Volume per atom of BaP2H4O4 (Ccce) as a function of strain along [001] under uniaxial stress

For BaP2H4O4 (Ccce), the strain along [001] under uniaxial stress is sought that gives a volume per atom of 13.212 Å³ to within 0.006 Å³. Each setting is evaluated with rev-vdW-DF2 in VASP. Runs can be carried out at -1, -0.5, 0, +0.5 and +1 %, and at no other settings.

For the first run, at +1 %, the value obtained is 13.331 Å³. As the result is too high and stretching a crystal usually gives it more volume, the search moves to 0 %. That run gives 13.267 Å³. Drawing a straight line through the two most recent results puts the target near -0.86 %. The closest setting that can be used, -1 %, yields 13.210 Å³. Since the target of 13.212 Å³ is met within the tolerance, the search stops here.